## Finding a crystal with a set maximum atomic spin moment among crystals that contain ruthenium

For 9 crystals that contain ruthenium, LAK calculations in VASP determine the maximum atomic spin moment one crystal at a time until one matches 1.39 μB within 0.03 μB. The calculations start from structures already relaxed with PBE. Earlier calculations give the density of states near the Fermi level of each candidate, listed below.

| candidate | DOS within 0.2 eV of the Fermi level (states/eV per atom) |
|---|---|
| BaSrRu2O6 (P4/mmm) | 0.25 |
| Co2NiRu (P-6m2) | 1.00 |
| CoRu2 (CdI2 type) | 0.93 |
| AlNi6Ru (P4/mmm) | 0.47 |
| Sr2HfRuO6 (C2/m) | 0.28 |
| Sr2RuO4 (I4/mmm) | 0.18 |
| ZrRuPb2O6 (R3m) | 0.25 |
| Co3Ir2Ru (P3m1) | 0.88 |
| GaNi2Ru (Heusler) | 0.67 |

In earlier results, crystals that contain ruthenium whose density of states near the Fermi level is higher mostly show a maximum atomic spin moment that is larger. The choice of candidates relies on this.

We start with Sr2HfRuO6, whose maximum atomic spin moment comes out as 1.44 μB. Too high, so we choose BaSrRu2O6, whose density of states near the Fermi level is lower at 0.25 states/eV per atom. Its result is 1.44 μB. The result exceeds the target. We pick Sr2RuO4, with a lower density of states near the Fermi level of 0.18 states/eV per atom, and obtain 1.40 μB. With this result inside the tolerance, the search is complete.